Adjusting the biaxial strain in the (001) plane to set the band gap of BaCaTi2O6 (P4mm)

The search concerned BaCaTi2O6 (P4mm): at which biaxial strain in the (001) plane would its band gap be 1.992 eV, within 0.008 eV? It was carried out with PBE in Quantum ESPRESSO 7.5. Only the settings -2, -1, 0, +1 and +2 % were open to calculation.

The search began at 0 %, where the value came out at 2.081 eV. The value was too high. Since one run alone did not indicate the direction, a second one followed at -1 %, giving 2.130 eV. A straight line through the last two runs reached the target at about +1.8 %. The nearest available setting was +2 %, which gave 1.993 eV. Since the value was within the tolerance, the search concluded, having required three runs in all.

The complete record of runs, in the order in which they were made, is given in the following table.

```
strain (%)	band gap (eV)
0	2.081
-1	2.130
2	1.993
```